Finding the biaxial strain in the (0001) plane that gives CrMo3N4 (P-6m2) a set density

The density of CrMo3N4 (P-6m2) depends on the biaxial strain in the (0001) plane. We look for the setting that gives 8.802 g/cm³, within 0.020 g/cm³. Each run uses PBEsol in the unnamed plane-wave code. The runs exist for -1.6, -0.8, 0, +0.8 and +1.6 %, and for no other settings.

At -0.8 % the calculation gives 8.914 g/cm³.

Our current result is too high. Because stretching a crystal usually lowers its density, we choose 0 % next. That run gives 8.808 g/cm³. This lies within the tolerance of the target, so the search ends.